For YCuO2 (R-3m), the goal is a volume per atom of 16.0 Å³ within 0.1 Å³, and SevenNet-0+D3(BJ) calculations in SevenNet are used to find the share of Y replaced by Bi that achieves it. Only the settings 0, 33.3, 66.7 and 100 % were available for the calculations, and any answer must be drawn from them.

At 100 %, the initial run gives 17.2 Å³. With the first run at a limit of the range and its value too high, the search could move in one direction only. It turned next to 33.3 %, and the result was 16.0 Å³. The result falls within the tolerance, which ends the search after two runs.